**The share of Ag replaced by Pt at which Ag (fcc) reaches a set lattice parameter a**

Runs with revPBE in GPAW are used to find the share of Ag replaced by Pt at which Ag (fcc) reaches a lattice parameter a of 3.9792 Å. A deviation of up to 0.0100 Å is accepted. Calculations are available only at 0, 25, 75 and 100 %.

At 25 %, the first run gives 4.1199 Å. The target is lower than this. To learn which way to go, a second run is made at 100 %. It yields 3.9832 Å. The tolerance is met. The search took two runs in total.